# Electron affinity across films that contain lithium: finding a suitable candidate

Among 14 films that contain lithium, we want the one whose electron affinity lies within 0.10 eV of 2.51 eV. We calculate the electron affinity for one candidate at a time with PBEsol, using VASP. From earlier calculations, the band gap of each candidate is already known:

```
candidate          crystal structure                     film  band gap (eV)
Li3AlGa2O6(010)                 C2/m                    4.3 Å            2.1
Na2Li2TeSe(11-20)                R3m                   11.8 Å            2.2
Na2Li3F5(001)                      –  10 Å, Na at the surface            5.7
Li2TiO3(010)                    C2/c                   12.8 Å            1.9
Li2PtF6(001)                P4_2/mnm                   13.7 Å            2.3
Li2AlGaO4(010)                  C2/m                    7.1 Å            2.7
Li2SnN2(11-20)                 P-3m1                    8.1 Å            0.6
LiSiNO(100)                   Pca2_1                   10.4 Å            3.6
CaLi2GeO4(100)                 I-42m                    5.1 Å            3.5
LiAuF6(10-10)                    R-3                    5.8 Å            0.7
BaLiTeF(100)                  P4/nmm                    6.7 Å            1.6
Li4SiGeO6(010)                    Cm                   14.2 Å            4.1
NaLiGa2Te4(100)                  I-4                   13.5 Å            1.5
Ba2LiReO6(110)                 Fm-3m                   11.4 Å            1.7
```

Among films that contain lithium, a larger band gap has mostly gone with a smaller electron affinity in earlier results, and this guides which candidate to try next.

The calculation for Na2Li3F5(001), our first candidate, returns 0.66 eV. The result falls short, so we pick LiSiNO(100), with a smaller band gap of 3.6 eV. Its result is 2.45 eV. That meets the requirement, and this crystal is the one the search was after. The search took two runs.